# Finding a crystal with a given linear thermal expansion coefficient at 300 K among crystals that contain nickel

The question is which of 8 crystals that contain nickel has a linear thermal expansion coefficient at 300 K of 9.0 ×10⁻⁶/K within 0.2 ×10⁻⁶/K. To answer it, we calculate the linear thermal expansion coefficient at 300 K with PET-OMAD-S in UPET 0.3.1, taking the candidates one by one.

The following table summarises the Debye temperature for all candidates, as obtained in earlier calculations.

```
candidate,structure,elastic Debye temperature (K)
MgNiBi,half-Heusler,272.9
Ni3S2,R32,441.0
ScNiSb,half-Heusler,381.3
ScZrNi4Si4,Cmmm,460.6
InNiSb,half-Heusler,230.4
NiBiSe,P2_13,257.6
AlNiCu,P3m1,432.4
YNi2B2C,I4/mmm,567.4
```

Earlier results for crystals that contain nickel show that those with a higher Debye temperature mostly have a smaller linear thermal expansion coefficient at 300 K, and this guides our choice among the candidates.

Beginning with NiBiSe, we find a linear thermal expansion coefficient at 300 K of 12.1 ×10⁻⁶/K. This is too high, so a crystal with a higher Debye temperature is chosen next: ScNiSb, with a Debye temperature of 381.3 K. It gives 10.8 ×10⁻⁶/K. By a linear estimate from the last two results, the target should lie at a Debye temperature of about 552.6 K. The candidate left that comes nearest is YNi2B2C, with 567.4 K, and its result is 6.4 ×10⁻⁶/K. A straight line through the last two results puts the target at a Debye temperature of about 457.4 K. Of the crystals left, ScZrNi4Si4 comes nearest, with 460.6 K, and it gives 10.4 ×10⁻⁶/K. So the search comes to an end without finding the crystal. If the guiding rule holds, its Debye temperature ought to lie between 460.6 K and 567.4 K, and the results gathered so far agree with that, but no candidate we have not yet tried has a Debye temperature in this range. The closest value we obtained was 10.4 ×10⁻⁶/K, for ScZrNi4Si4.